On the pressure needed for a given lattice parameter a in Cd2TeS (R3m)

Calculations with PBEsol in SIESTA are used to find at which pressure the lattice parameter a of Cd2TeS (R3m) comes to 4.3428 Å, within 0.0020 Å. Runs could be performed at 0, 0.5, 1 and 1.5 GPa and at no other settings.

To begin with, a run at 0 GPa gives 4.3568 Å. Here the value was too high, and pressure usually shortens the lattice parameters. The next setting chosen on that basis was 1 GPa, giving 4.3292 Å. On a straight line through the two latest results, the target falls at about 0.51 GPa, and the run at 0.5 GPa, the nearest available setting, gives 4.3422 Å. The result falls within the tolerance, which concluded the search.